The aim here is to find the share of Te replaced by S at which the lattice parameter a of CdTe (zinc blende) reaches 6.324 Å, within 0.030 Å. Calculations with Stillinger-Weber in LAMMPS provide the answer. Runs are available at 0, 25, 50, 75 and 100 % and at no other settings.

The search begins at 0 %, where the result is 6.478 Å.
The search began at the edge of the range, where the result turned out too high. That narrowed the options to settings on one side only, and the following run, with 25 %, gives 6.318 Å.
With that, the target of 6.324 Å is met within the tolerance, and two runs turned out to be enough.
To reach exactly 6.324 Å, interpolation between the runs points to about 24.1 %.